For Si5Ge3 (Amm2), the aim is a mean nearest-neighbour distance of 2.357 Å within 0.002 Å, reached by varying the biaxial strain in the (100) plane. The runs use PBEsol in the unnamed code. Runs can be carried out at -2, -1, 0, +1 and +2 %, and at no other setting.

The opening run is made at +2 % and gives 2.394 Å. It is known that stretching a crystal usually moves its atoms apart. As the result so far is too high, the search moves to +1 %, where the value is 2.383 Å.

The last two runs, joined by a straight line, point to roughly −1.4 %. At −1 %, the closest setting that can be used, the result is 2.358 Å. The target of 2.357 Å is thereby met within the tolerance, and the search ends after three runs.